# Pressure needed for a given lattice parameter a in InNi2Au2Pd2Ge (P3m1)

At what pressure is the lattice parameter a of InNi2Au2Pd2Ge (P3m1) equal to 2.917 Å, within 0.003 Å? SevenNet-l3i5 calculations in SevenNet 0.13.0 give the answer. The available settings are 0, 1.5, 3 and 6 GPa, and no others can be run.

The first run, at 0 GPa, gives 2.968 Å.

The current value is too high. It is known that pressure usually shortens the lattice parameters. This points to 1.5 GPa, and the run there gives 2.953 Å.

The last two results, joined by a straight line, hit the target at about 5.1 GPa. A run at 6 GPa, the nearest setting, gives 2.915 Å.

The result lies within the tolerance, so no further run is needed.

Below are the runs in sequence, as described above.

```
pressure (GPa)	a (Å)
0	2.968
1.5	2.953
6	2.915
```